Finding the share of Ir replaced by Rh at which AlIr (CsCl type) reaches a target linear thermal expansion coefficient at 300 K

The question: at which share of Ir replaced by Rh does the linear thermal expansion coefficient at 300 K of AlIr (CsCl type) reach 8.6 ×10⁻⁶/K, within 0.1 ×10⁻⁶/K? We answer it with PBEsol calculations in VASP 6.6.1. Runs are possible only at 0, 25, 50, 75 and 100 %.

We start at 0 %. The result is 7.7 ×10⁻⁶/K. As the first run was made at an end of the range and fell short, there is just one direction left to explore. Trying 25 % gives 7.9 ×10⁻⁶/K. That moved toward the target but did not reach it. We continue to 50 %, which gives 8.2 ×10⁻⁶/K.

From the last two runs, a linear estimate gives about 83 %. The closest setting we can use is 75 %. This gives 8.3 ×10⁻⁶/K. The last step went the right way, but not far enough. So we go further, to 100 %. This gives 8.6 ×10⁻⁶/K. This meets the target of 8.6 ×10⁻⁶/K. The search took five runs.